We look for the biaxial strain in the (010) plane at which Zn6Cd2SeS7 (Cm) has a minimum direct gap of 1.71 eV, within 0.01 eV. All runs use PBEsol in SIESTA. Only the settings -0.75, 0, +0.75 and +1.5 % are available for runs.

Run 1 at 0 % gives 1.65 eV. This falls short of the target. To learn the direction, we run at +0.75 % and get 1.55 eV. The last two runs, joined by a straight line, point to about −0.45 %. The nearest setting available is −0.75 %, which gives 1.71 eV. This is close enough to the target, and the search ends after three runs.